Task: find the strain along [110] under uniaxial stress at which the minimum direct gap of CaBr2 (rutile) reaches 5.846 eV, within 0.004 eV. Calculations use HSE06@PBE in GPAW. The input structures had already been relaxed using PBEsol. The run grid is fixed at -2, -1, 0, +1 and +2 %. Points between these settings cannot be run.

The first run is at +2 %. It gives 5.787 eV. The first run used a setting at the end of the range. Its result was too low. Only settings on one side remain. The next run uses 0 %. It gives 5.816 eV.

A straight line through the last two runs reaches the target at about -2.1 %. The nearest available setting is -2 %. It gives 5.868 eV. The last two points, joined by a straight line, hit the target near -1.2 %. Next run: -1 %. Result: 5.843 eV. The result is close enough to 5.846 eV. The search ends here, after four runs.